Adjusting the biaxial strain in the (10-10) plane to bring AlGaSbP (R3m) to a target minimum optical phonon frequency

AlGaSbP (R3m): which biaxial strain in the (10-10) plane gives a minimum optical phonon frequency of 56.2 cm⁻¹, to within 0.9 cm⁻¹? Calculations with PET-OMat-S in UPET should answer this. The available settings are -3, -1.5, 0, +1.5 and +3 %. No runs are possible between or beyond them.

At 0 % the result is 66.2 cm⁻¹. The value is too high, but a single run gives no direction. Tried -1.5 % next and got 62.5 cm⁻¹. Drawing a straight line through the last two points puts the target near -4.1 %. The closest setting on offer is -3 %. Result: 55.9 cm⁻¹. Inside the tolerance, so search finished. Total: three runs.